### Target formation energy within a group of crystals of space group R3m

Question: which of 11 crystals of space group R3m has a formation energy of -1.164 eV/atom, within 0.100 eV/atom? The formation energy is calculated with rSCAN in VASP 6.6.1, one candidate at a time.

The table below gives the volume per atom of every candidate. These values come from earlier calculations.

| candidate | volume per atom (Å³) |
|---|---|
| AlBSbAs | 21.2 |
| Ti2AlN | 13.1 |
| HfTiPb2O6 | 13.2 |
| HfSiC2 | 13.1 |
| Ti2GaN | 12.9 |
| Ti4PdPt3SiSn3 | 18.9 |
| BaTiO3 | 13.1 |
| Ti2SiN | 12.2 |
| Ti2InN | 14.3 |
| Ge5Sn4Pb | 29.7 |
| MgZnO2 | 11.8 |

The choice follows a trend seen in earlier results for crystals of space group R3m. There, a larger volume per atom mostly means a higher formation energy.

1. The first candidate is Ti2GaN. Its formation energy is -1.337 eV/atom.
2. Too low, so the search moves to a larger volume per atom. HfTiPb2O6 has 13.2 Å³ and gives -2.742 eV/atom.
3. The rule of thumb fails for HfTiPb2O6. Its result lies further from the target. Other things than the volume per atom matter too. Search continues. To bring the value up, we take Ti4PdPt3SiSn3, a crystal with a larger volume per atom of 18.9 Å³. The result is -0.862 eV/atom.
4. Too high. Next is a crystal with a smaller volume per atom, Ti2InN at 14.3 Å³. Result: -1.218 eV/atom.

This is the crystal searched for. The search ends.